## Screening of crystals of the CdI2 type by Fermi velocity

Among 8 crystals of the CdI2 type, a crystal with a Fermi velocity of 6.26 ×10⁵ m/s, to within 0.10 ×10⁵ m/s, was sought. Candidates were calculated one after another with PBE+SOC, using FLEUR. The atomic positions and cell shapes were taken from an earlier relaxation with PBEsol. The following table gives the mean atomic mass of each candidate, which was known before the search began.

\begin{tabular}{lr}
\hline
candidate & mean atomic mass (u) \\
\hline
LiSi2 & 21.04 \\
SrSi2 & 47.93 \\
TiW2 & 138.52 \\
BaSi2 & 64.50 \\
TiNb2 & 77.89 \\
TiMo2 & 79.92 \\
CaSi2 & 32.08 \\
MgSi2 & 26.82 \\
\hline
\end{tabular}

In earlier results for crystals of the CdI2 type, crystals whose mean atomic mass was higher mostly had a lower Fermi velocity. Candidates were chosen with this in mind.

1. The search began with CaSi2, which gave a Fermi velocity of 6.48 ×10⁵ m/s.
2. Being too high, the result led to the choice of SrSi2, a crystal with a higher mean atomic mass of 47.93 u, which yielded 6.23 ×10⁵ m/s.

The value agreed with the target of 6.26 ×10⁵ m/s, so this crystal was taken as the one sought.